The aim is to find, among 11 crystals with the rutile structure, one with a maximum zone-centre phonon frequency without LO shift of 280.45 cm⁻¹, within 20.00 cm⁻¹. Candidates are calculated one by one with PBEsol in the unnamed code. Below is the volume per atom for each candidate, as found in earlier calculations.

```
candidate,volume per atom (Å³)
RhS2,17.152
NiF2,10.877
HfO2,12.481
MgBr2,26.322
IrSe2,20.381
TiS2,18.922
TiO2,10.326
TiSe2,21.860
CoF2,11.324
IrO2,10.509
Ti2N,12.029
```

In earlier results for crystals with the rutile structure, volume per atom and maximum zone-centre phonon frequency without LO shift mostly move in opposite directions. A candidate with a larger volume per atom is therefore expected to have a lower maximum zone-centre phonon frequency without LO shift.

CoF2 comes first. Its maximum zone-centre phonon frequency without LO shift is 464.83 cm⁻¹. The result exceeds the target, so a crystal with a larger volume per atom follows. RhS2, with 17.152 Å³, gives 439.88 cm⁻¹. Since the value is too high, IrSe2 is tried next for its larger volume per atom of 20.381 Å³. It gives 284.86 cm⁻¹. The result lies within the tolerance, so this is the crystal being sought.